Here we're looking for the biaxial strain in the (0001) plane that gives SiSn (wurtzite) a volume per atom of 28.010 Å³, within 0.010 Å³. The calculations are done with CHGNet 0.3.0 in the chgnet package. We can only run it at -0.5, 0, +0.5 and +1 %, so those are the settings to pick from.

At 0 %, the result is 27.755 Å³.

The value so far is too low, and we know that stretching a crystal usually gives it more volume. That points us to +0.5 %, which gives 27.889 Å³.

A linear estimate based on the last two runs says about +0.95 %. The nearest setting we have is +1 %, giving 28.006 Å³.

That lands inside the tolerance around the target of 28.010 Å³, so we stop.